Target: a mean nearest-neighbour distance of 1.9858 Å for LiNb2AgO6 (R3), within 0.0020 Å. Setting: biaxial strain in the (0001) plane. Method: PBE in VASP 6.6.1. Calculations are available only at 0, +1.2, +2.4 and +3.6 %.

We start at 0 %. This gives 1.9749 Å.

The value so far is too low. Since stretching a crystal usually moves its atoms apart, the next run uses +1.2 %. It gives 1.9863 Å. This is within the tolerance of the target, so the search stops.